The search covers 13 crystals that contain gallium. For each candidate, SIESTA calculates the band gap with LDA. The target is 1.030 eV, with a tolerance of 0.090 eV. Structure relaxation was done in a separate step with PBEsol.

The search uses the known mean atomic mass of each candidate, given below.

```
candidate	mean atomic mass (u)
MgGa6Fe6 (P6/mmm)	59.8
GaSbSe3 (Cc)	85.7
AlGaP2O8 (C2)	23.9
Ga2SbAs (R3m)	84.0
GaIn2Te2Se (P3m1)	105.6
GaTlBi2 (P4/mmm)	173.0
Ga2In3P5 (Imm2)	63.9
Zr2Ga (I4/mcm)	84.1
Cs2Ga2Br3Cl3 (Fmm2)	75.1
Al2GaAs3 (P3m1)	58.1
Sc2AlGa3PN5 (P3)	35.6
Al3Ga4As7 (R3m)	63.2
GaB2PN2 (P3m1)	25.1
```

For crystals that contain gallium, earlier results show a trend. Where the mean atomic mass is higher, the band gap is mostly smaller. The choice of candidates follows this trend.

1. The search starts with Ga2SbAs. The result is 0.000 eV.
2. The target is higher than this result. The next choice is Al2GaAs3, whose mean atomic mass is lower, at 58.1 u. It gives 1.081 eV.

This is the crystal the search was looking for. It was found after two runs.